Among 11 crystals that contain tellurium, we look for one with a band gap of 1.202 eV, to within 0.060 eV. Each candidate is calculated in turn, with HSE06 in VASP. The crystal structures had been relaxed beforehand, using PBEsol.

We start from the known mean atomic mass of each candidate:

```
candidate   structure  mean atomic mass (u)
CeTe        rock salt                 133.9
NaBiTeSe         P3m1                 109.6
ZnCd3TeSe3       P3m1                  95.9
LaTe        rock salt                 133.3
Hg4TeS3         P-43m                 128.3
NaSbTeSe         P3m1                  87.8
Cu3SbTe4         Pmm2                 102.8
BaAl2Te4         I422                 100.2
Cd8Te4SeS3       P3m1                  99.1
PdPtTeSeS2         P1                  95.4
Y2Ge2Te5        P-3m1                 106.8
```

Earlier results give a guide for crystals that contain tellurium: when the mean atomic mass is higher, the band gap is mostly smaller.

1. We begin with LaTe, which gives 0.000 eV.
2. Since the result is below the target, we pick Y2Ge2Te5, with a lower mean atomic mass of 106.8 u. Result: 1.226 eV.

So this is the crystal we wanted, and the search ends here.